The aim of this search is to find the biaxial strain in the (110) plane at which the density of TiN (rock salt) reaches 5.31 g/cm³, within 0.01 g/cm³. The question is answered with SevenNet-0 calculations in SevenNet. Runs can be carried out only at -0.5, 0, +0.5 and +1 %, so the answer has to be found among these settings.

As a starting point, a run at 0 % yields 5.34 g/cm³. So far the value is too high. Since stretching a crystal usually lowers its density, the next setting should lie on the side that corrects this, and +0.5 % was chosen. It gave 5.31 g/cm³. This is close enough to the target to end the search, which took two runs in total.